**Matching a wanted strain normal to the plane for Sc3Al4GaN8 (Cm) by adjusting the biaxial strain in the (010) plane**

The task is to find the biaxial strain in the (010) plane that puts the strain normal to the plane of Sc3Al4GaN8 (Cm) at -1.6 %, with a tolerance of 0.2 %. We calculate with PBEsol, using VASP. The available settings are -2, -1, +1 and +2 %. There are no runs at any other setting.

The first calculation, at -2 %, yields 1.9 %. The value so far is too high. Since a crystal that is stretched in a plane usually gets thinner across it, the next setting to try is -1 %, on the side that this points to. It gives 0.9 %. Same direction, one step further: +1 %, with -0.8 %. A straight line through the last two runs reaches the target at about +1.9 %. The nearest available setting is +2 %, which gives -1.5 %. Inside the tolerance. The search finishes after four runs.